## Target elastic constant C11 within crystals that contain tellurium: candidate search

Sought is the crystal among 10 crystals that contain tellurium with an elastic constant C11 of 44.13 GPa, within 4.00 GPa. The elastic constant C11 is calculated one candidate at a time with PBE+D3(BJ) in VASP. From previous calculations, the volume per atom is available for each candidate. These values are given below.

<table>
<tr><th>candidate</th><th>structure</th><th>volume per atom (Å³)</th></tr>
<tr><td>HgTe</td><td>P3_221</td><td>30.366</td></tr>
<tr><td>Mo2Te3Se</td><td>P3m1</td><td>22.957</td></tr>
<tr><td>Bi2Te2ICl</td><td>P3m1</td><td>34.785</td></tr>
<tr><td>TiTeSe</td><td>P3m1</td><td>22.968</td></tr>
<tr><td>Bi2Sb2Te3S3</td><td>R3m</td><td>28.290</td></tr>
<tr><td>Y2Te2S</td><td>R-3m</td><td>28.865</td></tr>
<tr><td>Ga3InTe2Se2</td><td>P3m1</td><td>28.489</td></tr>
<tr><td>ReTeS</td><td>P6_3mc</td><td>19.842</td></tr>
<tr><td>Bi2Te2S</td><td>R-3m</td><td>30.612</td></tr>
<tr><td>WMoTe4</td><td>P-6m2</td><td>24.204</td></tr>
</table>

Among crystals that contain tellurium, a larger volume per atom has mostly been found together with a lower elastic constant C11 in earlier calculations, and the search is guided accordingly.

An elastic constant C11 of 143.79 GPa is obtained for ReTeS, the first candidate. This is too high, so a crystal with a larger volume per atom is taken next: Bi2Te2S, with 30.612 Å³. It gives 82.45 GPa. The result is too high. Bi2Te2ICl, whose volume per atom is larger at 34.785 Å³, follows and gives 47.29 GPa. This matches 44.13 GPa within the tolerance, so the search is concluded with this crystal.